Search for a formation energy target among crystals of space group P4/mmm

Target: formation energy = -1.774 eV/atom ± 0.100 eV/atom. Candidates: 14 crystals of space group P4/mmm. Method: PBEsol in the unnamed code, one candidate per run.

The mean nearest-neighbour distance of each candidate is known from earlier calculations and is listed below.

<table>
<tr><th>candidate</th><th>mean nearest-neighbour distance (Å)</th></tr>
<tr><td>Ti3Co2Cu</td><td>2.56</td></tr>
<tr><td>HgSnPb2Te4</td><td>3.14</td></tr>
<tr><td>NaNbSO2</td><td>2.22</td></tr>
<tr><td>BaNaTi2O6</td><td>2.12</td></tr>
<tr><td>CsKPb2I6</td><td>3.38</td></tr>
<tr><td>Sr2CaRu3O9</td><td>2.10</td></tr>
<tr><td>MnNi6Pt</td><td>2.48</td></tr>
<tr><td>Ta5CoMo4</td><td>2.73</td></tr>
<tr><td>La4BiSbS4</td><td>2.96</td></tr>
<tr><td>CuMo</td><td>2.56</td></tr>
<tr><td>Sc3InN4</td><td>2.22</td></tr>
<tr><td>Sr2HfTaO6</td><td>2.18</td></tr>
<tr><td>ZrHfSiB</td><td>2.54</td></tr>
<tr><td>Sn3PbSeS3</td><td>2.92</td></tr>
</table>

Rule from earlier results, limited to crystals of space group P4/mmm: a larger mean nearest-neighbour distance mostly goes with a higher formation energy. This rule guides the choice.

Calculation begins with CsKPb2I6, which gives -1.101 eV/atom.

Since the value lies above the target, HgSnPb2Te4 is chosen for its smaller mean nearest-neighbour distance of 3.14 Å. It yields -0.247 eV/atom.

Deviation: the result for HgSnPb2Te4 lies further from the target, although its mean nearest-neighbour distance suggested otherwise. The mean nearest-neighbour distance is not decisive by itself. The search is continued. Since the value lies above the target, Ti3Co2Cu is chosen for its smaller mean nearest-neighbour distance of 2.56 Å. It yields -0.297 eV/atom.

The result exceeds the target. The next candidate has a smaller mean nearest-neighbour distance: Sr2CaRu3O9 (2.10 Å), giving -1.819 eV/atom.

With this result the crystal matches the target of -1.774 eV/atom within the tolerance, and the search stops.